Which of 9 films with (110) faces that contain molybdenum reaches a surface energy of 2.53 J/m², within 0.05 J/m², is settled by calculation. With PET-OMat-S in UPET, the candidates are treated one at a time. We begin from the mean nearest-neighbour distance of the candidates, available from earlier calculations and listed below.

<table>
<tr><th>candidate</th><th>crystal structure</th><th>film</th><th>mean nearest-neighbour distance (Å)</th></tr>
<tr><td>TiMoSi4(110)</td><td>F222</td><td>8.2 Å</td><td>2.466</td></tr>
<tr><td>TaWMo2(110)</td><td>Heusler</td><td>4.5 Å</td><td>2.575</td></tr>
<tr><td>NbMo(110)</td><td>CsCl type</td><td>6.8 Å</td><td>2.739</td></tr>
<tr><td>MoSnO4(110)</td><td>I4_1md</td><td>4.7 Å</td><td>1.850</td></tr>
<tr><td>Mo(110)</td><td>bcc</td><td>8.8 Å</td><td>2.651</td></tr>
<tr><td>W2MoSi6(110)</td><td>I4/mmm</td><td>6.8 Å</td><td>2.559</td></tr>
<tr><td>MoC(110)</td><td>zinc blende</td><td>9.9 Å</td><td>1.986</td></tr>
<tr><td>CrMo2(110)</td><td>I4/mmm</td><td>6.5 Å</td><td>2.545</td></tr>
<tr><td>Ti3Co2Mo(110)</td><td>Fmm2</td><td>6.4 Å</td><td>2.443</td></tr>
</table>

Within films with (110) faces that contain molybdenum, earlier results show a larger mean nearest-neighbour distance mostly paired with a higher surface energy, and this is what guides the choice here. The first candidate is TiMoSi4(110), whose surface energy comes out as 2.32 J/m². The value falls short, so we pick W2MoSi6(110), whose mean nearest-neighbour distance is larger at 2.559 Å. It yields 2.06 J/m². Contrary to the rule of thumb, W2MoSi6(110) lies further from the target. Evidently the mean nearest-neighbour distance is not the whole story, and we continue. Since the value is too low, the next candidate is NbMo(110), with a larger mean nearest-neighbour distance of 2.739 Å. Its result is 2.56 J/m². Its result lies within the tolerance of the target, so this is the crystal sought, found after three runs.